The question was which of 9 sheets that contain selenium had a minimum direct gap of 0.84 eV, within 0.03 eV. It was answered by r2SCAN+rVV10 calculations in VASP, one candidate after another.

Values of the mean nearest-neighbour distance were available from earlier calculations for all candidates. They are collected in the table below.

| candidate | form | mean nearest-neighbour distance (Å) |
|---|---|---|
| GeSe | 3 layers | 2.55 |
| Ge2BiSbSe5 | parallel, Se over Se | 2.80 |
| HfTeSe | single layer | 2.74 |
| InSe | 3 layers | 2.65 |
| GeSb2Te3Se | single layer | 2.89 |
| Al2SeS | single layer | 2.38 |
| PtSnSe2S2 | 3 layers | 2.47 |
| WSe2 | 3 layers | 2.53 |
| ZrSeS | turned 180°, S over S | 2.61 |

The choice of the next candidate was guided by earlier results for sheets that contain selenium: in these, a larger mean nearest-neighbour distance was mostly found together with a smaller minimum direct gap. The first candidate was ZrSeS, with a minimum direct gap of 1.54 eV. This was too high, so a crystal with a larger mean nearest-neighbour distance came next: Ge2BiSbSe5, with a mean nearest-neighbour distance of 2.80 Å. It gave 0.74 eV. A linear estimate from the last two results placed the target near a mean nearest-neighbour distance of 2.78 Å. The closest remaining candidate was HfTeSe, at 2.74 Å, which gave 0.99 eV. The search closed without a result. From the values obtained and the rule that guided the choice of candidates, the mean nearest-neighbour distance sought lay between 2.74 Å and 2.80 Å. Of the candidates still untried, none fell between these limits. Among the crystals computed, Ge2BiSbSe5 was closest, at 0.74 eV.